We want to know at which biaxial strain in the (010) plane the mean nearest-neighbour distance of Li4IrRuO6 (C2) comes to 2.056 Å, allowing 0.001 Å either way. PBE calculations in VASP will tell us. The settings you can choose from are 0, +0.8, +1.6 and +2.4 %, and nothing in between can be run.

The calculation at +2.4 % comes out at 2.059 Å. At this point the result is too high, and stretching a crystal usually moves its atoms apart. The search therefore continues with +0.8 %, which yields 2.053 Å.

A straight line through the last two runs reaches the target at about +1.60 %. The nearest available setting is +1.6 %, which gives 2.056 Å. The result is within the tolerance, and the search is finished after three runs.